The task is to find, among 13 crystals of space group P4/mmm that contain carbon, a crystal whose Fermi velocity lies within 0.1 ×10⁵ m/s of 7.0 ×10⁵ m/s. Candidates are calculated one after the other with PBEsol in FLEUR. Before these calculations, the structures were relaxed with PBE.

For every candidate, the mean atomic mass is known in advance. The values are as follows.

| candidate | mean atomic mass (u) |
|---|---|
| TiNbC2 | 41.20 |
| Nb2SiC | 56.48 |
| ZrTaC2 | 74.05 |
| ZrTiC2 | 40.78 |
| VMoC2 | 42.73 |
| Zr2CN | 52.12 |
| TaWC2 | 97.20 |
| ZrNbC2 | 52.04 |
| HfNbC2 | 73.85 |
| TaVC2 | 63.98 |
| HfTaSiC | 99.88 |
| TiTaC2 | 63.21 |
| NbVC2 | 41.97 |

In earlier results for crystals of space group P4/mmm that contain carbon, a higher Fermi velocity is mostly found together with a higher mean atomic mass. This helps in picking the next candidate. The search starts with Nb2SiC, which gives a Fermi velocity of 5.7 ×10⁵ m/s. This is below the target, and HfNbC2 is chosen next for its higher mean atomic mass of 73.85 u. It yields 7.0 ×10⁵ m/s. This crystal is the one that was looked for, and the search ends after two runs.